### Finding the pressure that gives MgSnS2 (P4/nmm) a chosen density

Our target is a density of 3.43 g/cm³ for MgSnS2 (P4/nmm), with a tolerance of 0.06 g/cm³. The setting we vary is the pressure, and each run uses rVV10 in Quantum ESPRESSO. Only the settings 0, 2, 4 and 6 GPa can be used for runs.

At 0 GPa, the first calculation gives 3.24 g/cm³. So far the result is too low, and pressure raises the density. The search therefore moves to 2 GPa, on the side that corrects this, and obtains 3.53 g/cm³. No available setting meets the tolerance. The neighbouring settings 0 GPa and 2 GPa bracket the target of 3.43 g/cm³, yet both miss it. Of these, 2 GPa comes closest with 3.53 g/cm³. Interpolating linearly between their results puts the target at about 1.3 GPa.